# Search for a target minimum optical phonon frequency among crystals of space group P-4m2 that contain antimony

The aim is to find which of 9 crystals of space group P-4m2 that contain antimony has a minimum optical phonon frequency of 65.46 cm⁻¹, within 1.00 cm⁻¹. The minimum optical phonon frequency is calculated for one candidate at a time with PET-OMat-S in UPET.

Values of bulk modulus from earlier calculations are available for all candidates and are given below.

| candidate | bulk modulus (GPa) |
|---|---|
| In6Sb5As | 40 |
| GaInSb2 | 39 |
| LiNd2AgSb4 | 56 |
| Ni2SbBr | 54 |
| In2SbP | 46 |
| In6Sb5N | 42 |
| V2AgSb3 | 98 |
| In6Sb5P | 41 |
| La2CoCuSb4 | 65 |

Among crystals of space group P-4m2 that contain antimony, earlier calculations indicate that those with a higher bulk modulus generally also have a higher minimum optical phonon frequency, and the selection was made on this basis.

The search begins with In6Sb5As, which gives 29.00 cm⁻¹. Since the result is too low, La2CoCuSb4 is chosen next for its higher bulk modulus of 65 GPa. Its calculated value is 33.16 cm⁻¹. To raise the result, a candidate with a higher bulk modulus is selected: V2AgSb3 (98 GPa), giving 65.16 cm⁻¹. This crystal is therefore the one sought.